### Selecting a crystal from crystals of three elements by its minimum direct gap

To find the crystal among 13 crystals of three elements whose minimum direct gap is 2.410 eV, within 0.070 eV, the candidates were calculated one by one with FLEUR at the PW91 level. The geometries were not relaxed as part of these calculations, but had been relaxed beforehand with PBEsol. For each candidate, the mean atomic mass is already known, as shown in the table below.

| candidate | mean atomic mass (u) |
|---|---|
| GaCuO2 (P6_3/mmc) | 41.32 |
| AlBAs2 (P-4m2) | 46.91 |
| Si4SnC5 (I-4) | 29.11 |
| Al3GaO6 (R3) | 24.67 |
| InBN2 (P-4m2) | 38.41 |
| BaSnO3 (cubic perovskite) | 60.81 |
| HfTiO4 (Cmmm) | 48.39 |
| CaMg2Bi2 (P-3m1) | 101.33 |
| GaAlN2 (P4/mmm) | 31.18 |
| YGaN2 (P-3m1) | 46.66 |
| Pb2TeSe (R-3m) | 155.24 |
| SrTiO3 (P4/mbm) | 36.70 |
| CaTiO3 (cubic perovskite) | 27.19 |

For crystals of three elements, earlier results indicate that a higher mean atomic mass usually goes together with a smaller minimum direct gap. This helped in deciding which candidate to try.

Starting with SrTiO3, the minimum direct gap comes out as 1.970 eV. This is too low, so the next candidate should have a lower mean atomic mass: Al3GaO6, with a mean atomic mass of 24.67 u, which gives 4.960 eV. This is too high, so the next candidate should have a higher mean atomic mass: GaAlN2, with a mean atomic mass of 31.18 u, which gives 2.260 eV. Since the result is too low, I chose a crystal with a lower mean atomic mass next, namely CaTiO3 (27.19 u), and it gives 2.372 eV. That is within the tolerance, which identifies this crystal as the one being searched for.